The task: find the biaxial strain in the (001) plane at which Nb (bcc) has a volume per atom of 17.315 Å³, give or take 0.020 Å³. Each trial is a PBEsol calculation run in GPAW. The available settings are limited to -1.5, -0.75, 0, +0.75 and +1.5 %.

The first run, at −0.75 %, gives 17.365 Å³. So far the result is too high. Here it helps that stretching a crystal usually gives it more volume. Following that, we move to −1.5 %, which gives 17.241 Å³. Neither −1.5 % nor −0.75 % gives a result within the tolerance, although the target of 17.315 Å³ lies between them and they are neighbouring settings. The nearer one is −0.75 %, at 17.365 Å³. If we join the two results with a straight line, the target is reached at about −1.05 %.